Finding the pressure that gives Pr2CuO4 (I4/mmm) a chosen volume per atom

Calculations with PET-OMat-S in UPET are used to find out at which pressure the volume per atom of Pr2CuO4 (I4/mmm) equals 13.412 Å³, within 0.040 Å³. Only the following settings are available for runs: 0, 2.5, 5, 7.5 and 10 GPa.

At 2.5 GPa, the starting point, the result is 13.955 Å³.
Because pressure lowers the volume per atom, a result that is too high points toward 7.5 GPa. Running at 7.5 GPa, we obtain 13.500 Å³.
Not far enough yet. The next setting along the same direction is 10 GPa, and it gives 13.300 Å³.
The available settings 7.5 GPa and 10 GPa are neighbours, and the target of 13.412 Å³ lies between their results, yet neither result is within the tolerance. The closest of the two is 7.5 GPa, with 13.500 Å³. A straight line between the two results reaches the target at about 8.6 GPa.